GaN (wurtzite): finding the right uniaxial strain along x for a target shortest interatomic distance

Goal for GaN (wurtzite): find the uniaxial strain along x at which its shortest interatomic distance reaches 1.905 Å, within 0.001 Å. We calculate this with LDA in the unnamed code. The available settings are limited to -3, -2.4, -1.8, -1.2, -0.6 and 0 %, and the answer must be sought among these.

Starting point 0 %, result 1.927 Å.

-1.2 % is the next setting to try, since the current value is too high and stretching a crystal usually moves its atoms apart. It comes out at 1.918 Å.

The linear estimate says about -2.93 %. We ran the nearest available setting, -3 %, and got 1.905 Å.

That matches 1.905 Å within the tolerance. Search finished.